A step-by-step search among films that contain zinc for a target surface energy

In this example we search among 14 films that contain zinc. The goal is a surface energy of 0.31 J/m², within 0.05 J/m². We run MACE-MPA-0 calculations in MACE, one candidate after another.

The next table shows one known value per candidate. It is the mean nearest-neighbour distance, taken from earlier calculations.

| candidate | crystal structure | film | mean nearest-neighbour distance (Å) |
|---|---|---|---|
| Mg3Zn2CdTe6(10-10) | P31m | 20.1 Å | 2.724 |
| Zn3Cd2S5(11-20) | R3m | 5.9 Å | 2.353 |
| LaZn2InAs(100) | P4/nmm | 9.4 Å | 2.746 |
| Li2ZnGeO4(010) | C2/m | 4.4 Å | 1.894 |
| Zn2GaNi3(110) | P4/mmm | 5.9 Å | 2.464 |
| ZnCo2Ge(110) | Heusler | 8.0 Å | 2.446 |
| ZnAg2SiSe4(100) | I-4 | 9.0 Å | 2.368 |
| ZnSnO3(001) | C2/m | 5.9 Å | 1.964 |
| ZnCd4Te5(100) | Imm2 | 9.2 Å | 2.756 |
| MgZn4S5(100) | I-4 | 8.6 Å | 2.251 |
| Mg2ZnO3(001) | I4/mmm | 12.7 Å | 2.129 |
| ZnAlNO(100) | Pca2_1 | 8.2 Å | 1.838 |
| ZnSnSb2(11-20) | R3m | 6.7 Å | 2.707 |
| ZnSiN2(11-20) | R-3m | 7.1 Å | 1.917 |

The mean nearest-neighbour distance is a good guide here. For films that contain zinc, earlier results show that a larger mean nearest-neighbour distance mostly means a lower surface energy. We choose candidates with this in mind.

We start with ZnAg2SiSe4(100). The calculation gives 0.41 J/m². The result is above what we want. We turn to ZnCo2Ge(110), which has a larger mean nearest-neighbour distance of 2.446 Å. Its calculation gives 1.30 J/m². Here the rule of thumb fails. ZnCo2Ge(110) moved us away from the target. The mean nearest-neighbour distance does not explain everything. We continue. Because the last result is too high, ZnCd4Te5(100) was taken next, as its mean nearest-neighbour distance of 2.756 Å is larger, and the calculation gives 0.16 J/m². By a straight line through the last two points, the target lies near 2.715 Å in mean nearest-neighbour distance. ZnSnSb2(11-20) (2.707 Å) is nearest and gives 0.34 J/m². This is the crystal we were looking for. The search stops here.